Finding a crystal with a chosen band gap among crystals of space group P-43m

Here 11 crystals of space group P-43m are checked one at a time for a band gap of 1.474 eV, to within 0.100 eV, using TPSS in VASP.

The mean atomic mass of each candidate is known in advance and listed here.

<table>
<tr><th>candidate</th><th>mean atomic mass (u)</th></tr>
<tr><td>GaAl3As4</td><td>56.29</td></tr>
<tr><td>Pt4Si3Ge5</td><td>102.31</td></tr>
<tr><td>In4Sb3N</td><td>104.82</td></tr>
<tr><td>Ga3AlAs4</td><td>66.98</td></tr>
<tr><td>Ga3BAs4</td><td>64.96</td></tr>
<tr><td>Li3NbS4</td><td>30.25</td></tr>
<tr><td>SiSn3C4</td><td>54.03</td></tr>
<tr><td>Mg4ZrN4</td><td>27.16</td></tr>
<tr><td>Cu3PSe4</td><td>67.19</td></tr>
<tr><td>In4SbAs3</td><td>100.73</td></tr>
<tr><td>AlB3P4</td><td>22.91</td></tr>
</table>

Earlier results for crystals of space group P-43m show that those with a higher mean atomic mass mostly have a smaller band gap. We use this to choose the next candidate.

The search opens with Mg4ZrN4, whose band gap is 2.454 eV.

The last result sits above the target. Next comes SiSn3C4, with its higher mean atomic mass of 54.03 u, and it gives 1.515 eV.

This crystal meets the target, and we stop.